At what biaxial strain in the (0001) plane does Cd2PI (R3m) reach a minimum optical phonon frequency of 33.5 cm⁻¹, within 1.0 cm⁻¹? Calculations with PET-OMat-S+D3(BJ) in UPET can answer that, as follows. Of all the settings one might want, only -1.5, -1, -0.5 and 0 % can actually be computed.

The first calculation is at -1 % and yields 29.1 cm⁻¹. This is too low. One run does not show which direction to move in, so the second run is at -0.5 %, giving 36.0 cm⁻¹. The search ends without a match. Settings -1 % and -0.5 % are neighbours, and their results bracket 33.5 cm⁻¹, yet both fall outside the tolerance. Of the two, -0.5 % comes closest at 36.0 cm⁻¹. Interpolating linearly between them puts the target at roughly -0.68 %.